# Matching a wanted transverse speed of sound across crystals that contain oxygen

The task: find one of 10 crystals that contain oxygen whose transverse speed of sound is 3.622 km/s, within 0.070 km/s. We calculate candidates one by one with SevenNet-0 in SevenNet 0.13.0.

The mean atomic mass of every candidate is already known. The table lists it.

```
candidate            mean atomic mass (u)
TiV2CrO8 (C2/m)                        27
Te2SO9 (Cmmm)                          36
MgCo7O8 (P3m1)                         35
Mg4CdO5 (Immm)                         29
HfSiGeSnO8 (I-4m2)                     44
La4SeSO4 (P2/m)                        73
Mg2Zn2SiGeO8 (Imm2)                    29
AlAu2PbO4 (P-3m1)                      87
KNaGa2O4 (P-1)                         33
TiTaO4 (I-4m2)                         49
```

Earlier data on crystals that contain oxygen show a trend. Those with a higher mean atomic mass mostly have a lower transverse speed of sound. We let this trend guide the search.

Candidate one is Te2SO9. The calculation gives 4.688 km/s.

This is too high. So we pick a crystal with a higher mean atomic mass: La4SeSO4, with 73 u. It gives 2.657 km/s.

A straight line through the last two results puts the target at a mean atomic mass of about 55 u. TiTaO4 comes nearest among those left, with 49 u. It gives 2.350 km/s.

TiTaO4 breaks the rule of thumb. Its result moves away from the target. The mean atomic mass alone does not decide. We continue. We need a higher value, so we move to a lower mean atomic mass. HfSiGeSnO8 has 44 u and gives 3.628 km/s.

This crystal meets the target. No further calculation is needed.